Search among crystals of two elements for a crystal with a given electronic permittivity

This search looked for a crystal among 10 crystals of two elements whose electronic permittivity was 7.366 to within 0.100. Each candidate was calculated separately with r2SCAN+D3(BJ)-ATM in the unnamed plane-wave code. The following values of band gap, one per candidate, came from earlier calculations.

| candidate | band gap (eV) |
|---|---|
| Nb2O5 (C2/m) | 2.7 |
| ZnS (zinc blende) | 2.8 |
| ZnSe (P4_2/mnm) | 2.1 |
| GaN (wurtzite) | 2.4 |
| ZnS (wurtzite) | 2.8 |
| AlP (zinc blende) | 1.9 |
| ZnSe (zinc blende) | 1.9 |
| BAs (zinc blende) | 1.4 |
| Li2O (antifluorite) | 5.8 |
| ZnTe (zinc blende) | 1.9 |

The choice was guided by earlier results for crystals of two elements: in most of them, a larger band gap came with a lower electronic permittivity. The search began with BAs, whose electronic permittivity came out as 9.283. The value was too high. The search moved to a larger band gap with Nb2O5 (2.7 eV), which gave 4.735. To bring the value up toward the target, AlP was taken next for its smaller band gap of 1.9 eV. The result was 7.316. This crystal was accepted as the one sought, which ended the search.